Question: which of the 9 crystals that contain vanadium reaches a Young's modulus of 168.03 GPa, within 5.00 GPa? It is answered by calculating one candidate at a time with PBE in CP2K.

From earlier calculations, the candidates have the mean nearest-neighbour distances shown in the table.

```
candidate           mean nearest-neighbour distance (Å)
Nb3V3As2 (R32)                                   2.5448
VZn3 (Cu3Au type)                                2.7091
VGaC2 (R3m)                                      1.9161
V2W (cubic Laves)                                2.6125
TiVGe4 (F222)                                    2.6128
TiVGe2 (Pmm2)                                    2.6698
TaVSi2 (Pmmm)                                    2.5480
VMn (CsCl type)                                  2.4946
TaV2 (cubic Laves)                               2.6649
```

For crystals that contain vanadium, earlier results suggest that a larger mean nearest-neighbour distance mostly comes with a lower Young's modulus. The candidates are picked with this in mind. Candidate one, TiVGe4, has a Young's modulus of 190.70 GPa. Since the value is too high, the search moves to a larger mean nearest-neighbour distance. The choice is VZn3 (2.7091 Å), which gives 164.50 GPa. This is the crystal that was looked for, so the search ends here.